Identification of a crystal with a target minimum direct gap among crystals that contain selenium

Among 16 crystals that contain selenium, one is to be found whose minimum direct gap equals 2.758 eV within a tolerance of 0.100 eV. The candidates are calculated one after another, with PBE in Elk. Prior to these calculations, each crystal structure was relaxed with PBEsol.

The search is guided by the mean atomic mass, which is known for each candidate and given in the table below.

```
candidate              mean atomic mass (u)
Na3SbSe4 (I-43m)                       63.3
MgCdSe2 (P3m1)                         73.7
K2Se (antifluorite)                    52.4
TaCu3Se4 (P-43m)                       85.9
MgZnSeS (P3m1)                         50.2
NaYSe2 (R-3m)                          67.5
LiAgSe (half-Heusler)                  64.6
Mg2SeS (R3m)                           39.9
Cd2Sn2SeS3 (Cm)                        79.7
Cd2TeSe (Pmc2_1)                      107.8
PbSe (rock salt)                      143.1
MgCdSe2 (R-3m)                         73.7
BaAg2Se2 (I4/mmm)                     102.2
ZnPbSeS (P3m1)                         95.9
ZnCdSe2 (P3m1)                         83.9
BaLi2Se2 (I4/mmm)                      61.8
```

Among crystals that contain selenium, a higher mean atomic mass has mostly been found to go with a smaller minimum direct gap. The choice of candidates is guided accordingly.

A first calculation is made for MgCdSe2 (R-3m), giving 0.835 eV.

This is too low, so a crystal with a lower mean atomic mass is taken next: Mg2SeS, whose mean atomic mass is 39.9 u. It gives 2.746 eV.

The search is concluded here, as this crystal gives the required value.